**A target effective hole mass among crystals that contain arsenic**

Aim: among 10 crystals that contain arsenic, find one with an effective hole mass of 0.102 mₑ, within 0.007 mₑ. Candidates are calculated one by one with PBE+D3(BJ) in VASP 6.6.1. Relaxation of the structures was done earlier with PBE, not with the method used here. The table lists the band gap of each candidate, as known from earlier calculations.

| candidate | structure | band gap (eV) |
|---|---|---|
| Mg2Ge2AsP3 | C2 | 1.306 |
| Al3SbAs2 | Pm | 0.895 |
| Al4AsP3 | R3m | 1.343 |
| Mg2Ge2As3P | C2 | 0.782 |
| Al5Sb2As2P | Cm | 0.993 |
| Al3Ga2As3P2 | Imm2 | 1.357 |
| MgGeAsP | I2_12_12_1 | 1.048 |
| Al2Ga2InAs5 | Cm | 0.482 |
| Al3InB2As4P2 | C2 | 0.737 |
| Al3In2As5 | C2 | 0.811 |

Earlier results for crystals that contain arsenic show that a larger band gap mostly goes with a larger effective hole mass, which guides the choice. Al3Ga2As3P2 comes first. Its effective hole mass is 0.340 mₑ. To come down, the next choice is Al2Ga2InAs5, whose band gap of 0.482 eV is smaller. It gives 0.101 mₑ. With this result the search has found its crystal, after two runs.